**Choosing from crystals of space group Amm2 by volume per atom**

I looked for a crystal among 14 crystals of space group Amm2 with a volume per atom of 8.63 Å³ within 0.80 Å³, calculating one candidate at a time with PBE in VASP 6.6.1. Each candidate's mean atomic mass is known beforehand and listed here.

```
candidate      mean atomic mass (u)
FeCo9                          58.6
Zr3HfCN3                       63.3
TaRe2Mo2P5                     90.0
Be3CoO4                        18.7
CoNiC2                         35.4
AlGa3AsN3                      44.1
Mg3Cd5Te8                     103.5
ZrTi3N2                        43.8
Zn3TlPt3Sn                    138.1
MgV2SnO8                       31.1
V2AsPO8                        28.0
Sr2TiPbO6                      52.6
NaLaHf2Se6                     99.3
ZrHfSn2Pb4O12                  76.4
```

In earlier results for crystals of space group Amm2, the volume per atom was mostly larger where the mean atomic mass was higher. I took this as the guide for the search.

For MgV2SnO8, the first candidate, the result is 12.50 Å³. Since the value is too high, the next choice is Be3CoO4, whose mean atomic mass is lower at 18.7 u. The result is 8.53 Å³. This crystal is the one being sought, so the search ends after two runs.